# Which of the crystals of two elements reaches a given minimum direct gap

We calculate the minimum direct gap of 13 crystals of two elements one by one with B1WC in VASP 6.6.1 until one reaches 6.396 eV within 0.200 eV. Before these calculations, the crystal structures are relaxed with r2SCAN.

We start from the known mean atomic mass of the candidates, listed below.

```
candidate	structure	mean atomic mass (u)
Nb2O5	C2/m	37.97
MgTe	zinc blende	75.95
BAs	R-3m	42.87
SiO2	rutile	20.03
SiO2	C222_1	20.03
BP	R-3m	20.89
SnS	Pnma	75.38
MgTe	NiAs type	75.95
SiSe2	C222_1	62.01
Si9Ge	I-4	32.54
MgTe	rock salt	75.95
MgTe	wurtzite	75.95
MgO	rock salt	20.15
```

For crystals of two elements, earlier results link a higher mean atomic mass to a mostly smaller minimum direct gap, and the search relies on this link. We begin with MgTe (NiAs type), which gives 2.765 eV. We continue with Si9Ge, whose mean atomic mass is lower at 32.54 u, because the last result is too low. This yields 1.956 eV. For Si9Ge, the result departs from the target despite the rule of thumb. The mean atomic mass alone does not determine the outcome. We continue with SiO2 (rutile), whose mean atomic mass is lower at 20.03 u, because the last result is too low. This yields 7.318 eV. From a linear estimate through the last two results, the target lies at a mean atomic mass of about 22.18 u. The closest remaining crystal, BP (20.89 u), gives 3.393 eV. To bring the result up, we take a crystal with a lower mean atomic mass, namely MgO at 20.15 u. Its result is 6.273 eV. This crystal is the one the search looks for, so it ends here.